# Matching a wanted effective electron mass across crystals that contain aluminium

Which of 9 crystals that contain aluminium has an effective electron mass of 0.28 mₑ, within 0.02 mₑ? We calculate the effective electron mass for one candidate at a time, with PBE in VASP.

The table below shows the minimum direct gap for each candidate, taken from earlier calculations.

```
candidate          minimum direct gap (eV)
Sc8AlInN10 (R-3m)                      1.2
SrLiAlF6 (P-31c)                       7.3
La2Al3BiO9 (Cmmm)                      3.4
MgAl2N2F2 (F-43m)                      0.9
AlGaCd3SnO8 (Cm)                       0.7
Al2Te3 (R3)                            0.6
Sc4AlGa3N8 (P-4)                       2.7
BaAl2SnO6 (R32)                        0.3
AlInN2O8 (C2)                          3.3
```

The choice follows a trend from earlier results for crystals that contain aluminium: a larger minimum direct gap mostly comes with a larger effective electron mass.

The first candidate is SrLiAlF6. Its effective electron mass comes out as 0.57 mₑ.

Too high. La2Al3BiO9 has a smaller minimum direct gap, 3.4 eV. Its result is 0.69 mₑ.

Against expectation, La2Al3BiO9 takes us further from the target. Other factors besides the minimum direct gap matter. We keep searching. We need a lower value, so we move to a smaller minimum direct gap. BaAl2SnO6 has 0.3 eV and gives 0.18 mₑ.

We draw a straight line through the last two points. It predicts the target near a minimum direct gap of 0.9 eV. The closest remaining candidate is MgAl2N2F2 (0.9 eV). Its result is 0.27 mₑ.

This is within the tolerance of the target, and the search stops after four runs.